**Finding the strain along [001] under uniaxial stress that gives SrS (rock salt) a chosen volume per atom**

Which strain along [001] under uniaxial stress gives SrS (rock salt) a volume per atom of 27.803 Å³? The tolerance is 0.030 Å³. Runs with r2SCAN in the unnamed plane-wave code settle this. Only the settings 0, +1, +2 and +3 % are available for runs.

Starting at +3 % gives a value of 28.188 Å³. The value so far is too high. It is known that stretching a crystal usually gives it more volume. The next setting is chosen on the side this points to. That setting is +2 %. It gives 27.986 Å³. A straight line through the two latest points reaches the target at roughly +1.1 %. The setting +1 % comes closest. The run there gives 27.785 Å³. The result matches the target of 27.803 Å³ within the tolerance. The search stops after three runs.